**Identifying which of the crystals of space group P2_1/c meets a set band gap**

Among 11 crystals of space group P2_1/c, a crystal with a band gap of 3.558 eV, within 0.100 eV, was sought. Candidates were calculated one after another using HSEsol in VASP. Structural relaxation had been done earlier with r2SCAN, and those structures were used as input. Values of mean atomic mass, available in advance for all candidates, are listed here.

| candidate | mean atomic mass (u) |
|---|---|
| LaCuTeS | 90.5 |
| K2TeCl6 | 46.5 |
| CrF2 | 30.0 |
| RhAs2 | 84.3 |
| GeSnO4 | 42.6 |
| NaSb | 72.4 |
| VTeO4 | 40.4 |
| TaNO | 70.3 |
| HfGeO4 | 52.5 |
| SiGeO4 | 27.5 |
| TiGeO4 | 30.7 |

In earlier results for crystals of space group P2_1/c, a smaller band gap was mostly found where the mean atomic mass was higher. This trend guided the search.

For the first candidate, VTeO4, the calculated band gap was 2.400 eV. The result was below the target, so the next candidate had a lower mean atomic mass. This was SiGeO4 (27.5 u), which gave 5.112 eV. A straight line through the last two results gave about 34.9 u for the mean atomic mass at the target. The candidate left closest to this was TiGeO4, at 30.7 u, and it gave 3.078 eV. To bring the value up toward the target, CrF2 was taken next for its lower mean atomic mass of 30.0 u. The result was 3.651 eV. This crystal was within the tolerance of the target, and the search ended after four runs.